Finding a suitable band gap among crystals that contain hydrogen

One by one, 8 crystals that contain hydrogen are calculated with r2SCAN+D3(BJ) in VASP, with the goal of finding a band gap of 2.24 eV within 0.08 eV.

For each candidate, the table below lists the formation energy obtained in earlier calculations.

```json
[
  {"candidate": "Te6H2C7", "structure": "P-1", "formation energy (eV/atom)": 0.6303},
  {"candidate": "H2C7S6", "structure": "P-1", "formation energy (eV/atom)": 0.2231},
  {"candidate": "MnH4SCl2O", "structure": "C2", "formation energy (eV/atom)": -0.9588},
  {"candidate": "SiH", "structure": "P-3m1", "formation energy (eV/atom)": 0.0449},
  {"candidate": "SrCaH4", "structure": "P4/mmm", "formation energy (eV/atom)": -0.6525},
  {"candidate": "H8C13O", "structure": "P2/c", "formation energy (eV/atom)": -0.0856},
  {"candidate": "LiH3Se3C", "structure": "Pna2_1", "formation energy (eV/atom)": -0.0789},
  {"candidate": "ZnCdH4O4", "structure": "P2/m", "formation energy (eV/atom)": -1.2209}
]
```

Earlier results for crystals that contain hydrogen show that those with a higher formation energy mostly have a smaller band gap. This trend guides the choice among the candidates.

A first calculation on H2C7S6 yields 1.21 eV. As the value is too low, the next candidate should have a lower formation energy. For H8C13O, with -0.0856 eV/atom, the calculation gives 2.71 eV. Drawing a straight line through the two most recent results, the target corresponds to a formation energy of roughly 0.0111 eV/atom. Of the candidates left, SiH (0.0449 eV/atom) is nearest, and its result is 2.26 eV. This crystal is therefore the one being looked for, and the search stops.